**Locating the wanted effective electron mass among crystals of four elements**

Among 14 crystals of four elements, the workflow seeks one with an effective electron mass within 0.02 mₑ of 0.66 mₑ, calculating the effective electron mass with TPSS in VASP 6.6.1 for one candidate at a time. Earlier calculations give the minimum direct gap of each candidate:

| candidate | structure | minimum direct gap (eV) |
|---|---|---|
| Sc2AlGaN4 | R3m | 1.5 |
| ScTaPb2O6 | Fm-3m | 2.6 |
| YSc2GaN4 | R-3m | 1.5 |
| KLaTi2O6 | Amm2 | 2.1 |
| Ba2TaInO6 | P4/mmm | 2.0 |
| Sr2TiPbO6 | P4/mmm | 1.0 |
| ScTaGe2O6 | Fm-3m | 1.7 |
| Sr2ZrHfO6 | I4/m | 4.0 |
| Rb2Mg2SbP | P4mm | 1.3 |
| Cs2BaV4O12 | P4/mmm | 2.7 |
| Sr3Zr2SnO9 | P4/mmm | 3.3 |
| Sr2HfSnO6 | I4/m | 4.2 |
| MgPb2Se2S | P3m1 | 0.8 |
| AlGaIn2O6 | P-6m2 | 2.1 |

In earlier results on crystals of four elements, minimum direct gaps and effective electron masses mostly rise together, a larger minimum direct gap going with a larger effective electron mass. The search relies on this.

1. Starting with YSc2GaN4, the result is 0.31 mₑ.
2. Next, with a larger minimum direct gap: KLaTi2O6 (2.1 eV), giving 0.63 mₑ.
3. Since the value is too low, the next candidate is ScTaPb2O6, whose minimum direct gap is larger (2.6 eV). Result: 0.27 mₑ.
4. For ScTaPb2O6, the result moved the wrong way despite its minimum direct gap, so the rule of thumb is not exact. The search goes on. To raise the result, Sr3Zr2SnO9 is tried, with a larger minimum direct gap of 3.3 eV. It gives 0.42 mₑ.
5. The result lies below the target, so the search moves to a larger minimum direct gap. Sr2ZrHfO6, at 4.0 eV, gives 0.66 mₑ.

The search stops here, since this crystal matches 0.66 mₑ.